Which of 16 crystals of three elements has a minimum direct gap of 0.59 eV, within 0.10 eV? Candidates are calculated one by one with r2SCAN+D3(BJ) in VASP. The crystal structures were relaxed beforehand with r2SCAN.

Already at hand is the mean atomic mass of every candidate:

```
candidate          mean atomic mass (u)
BiSbSe3 (R3m)                     113.5
NaBiS2 (I4_1/amd)                  74.0
In3As2P (Pmm2)                     87.5
B2AsP (Pm)                         31.9
Al7Sb2P5 (R3m)                     41.9
Mg3Cd2O5 (R-3m)                    37.8
LaLuS3 (C2/m)                      82.0
K2SnI6 (P2_1/c)                   106.5
CdSnO2 (P2_1/m)                    65.8
K5NaS3 (P-62m)                     35.0
Al2SbP (R3m)                       51.7
Al3Sb2P (Imm2)                     59.2
MgBe3O4 (I-42m)                    14.4
MgZn2Se3 (P-3m1)                   65.3
SiGeO4 (P-42_1m)                   27.5
MgGeN2 (R3m)                       31.2
```

In earlier results on crystals of three elements, mean atomic masses and minimum direct gaps mostly move in opposite directions: a higher mean atomic mass, a smaller minimum direct gap. That guides the choice.

NaBiS2 comes first, with a minimum direct gap of 1.17 eV. To bring the value down, the next candidate has a higher mean atomic mass: LaLuS3 (82.0 u). It returns 2.52 eV. Mean atomic mass pointed one way, but the result for LaLuS3 went the other. The rule of thumb has limits. To bring the value down, the next candidate has a higher mean atomic mass: BiSbSe3 (113.5 u). It returns 0.49 eV. This is the crystal that was looked for.